Find the biaxial strain in the (001) plane at which NiRu3 (Pmm2) has a Fermi velocity of 3.521 ×10⁵ m/s, within 0.006 ×10⁵ m/s. The runs use vdW-DF-cx in Quantum ESPRESSO 7.5. The geometries come from an earlier relaxation with another method, r2SCAN. Runs are possible only at -1.5, -0.75, 0, +0.75 and +1.5 %.

A first run at 0 % yields 3.510 ×10⁵ m/s.

One run below the target fixes no direction, so a second is made at −1.5 %, giving 3.395 ×10⁵ m/s.

Wrong direction. Going to +0.75 %, on the other side, gives 3.539 ×10⁵ m/s.

No setting meets the tolerance. The target 3.521 ×10⁵ m/s lies between the results for the neighbours 0 % and +0.75 %, but neither is close enough. The nearer is 0 %, with 3.510 ×10⁵ m/s, and a straight line between the two reaches 3.521 ×10⁵ m/s at about +0.28 %.